Mean nearest-neighbour distance of ZrPt3Si2Ge2 (Pm) as a function of biaxial strain in the (001) plane

At what biaxial strain in the (001) plane does ZrPt3Si2Ge2 (Pm) have a mean nearest-neighbour distance of 2.4999 Å, within 0.0005 Å? Calculations with PBE in VASP answer this. Calculations are available only at the following settings: -2, -1, 0, +1 and +2 %.

At 0 %, the starting point, the result is 2.5035 Å. It is known that stretching a crystal usually moves its atoms apart. With the current value too high, the next run uses -2 % and yields 2.4987 Å. Since the results at -2 % and 0 % lie on either side of the target, -1 % is tried next, giving 2.5012 Å. Between -2 % and -1 %, which are neighbours among the available settings, the result passes through 2.4999 Å, yet neither run lands within the tolerance. The search ends with -2 % as the closest, at 2.4987 Å. Interpolating linearly gives about -1.5 %.